Finding the biaxial strain in the (001) plane that gives ZrPtSi (half-Heusler) a set maximum zone-centre phonon frequency without LO shift

Using LDA in VASP, we searched for the biaxial strain in the (001) plane giving a maximum zone-centre phonon frequency without LO shift of 280 cm⁻¹ for ZrPtSi (half-Heusler), to within 1 cm⁻¹. The search was limited to the settings for which runs were possible, namely -1.5, -1, -0.5 and 0 %.

At 0 %, the first result was 269 cm⁻¹. With the first run at one end of the range and its value too low, the remaining settings all lay on one side. We ran -0.5 % next and obtained 274 cm⁻¹. Following a straight line through the previous two runs to about -1.10 %, we ran at the nearest setting, -1 %, and obtained 280 cm⁻¹. It was within the tolerance, so the search stopped there.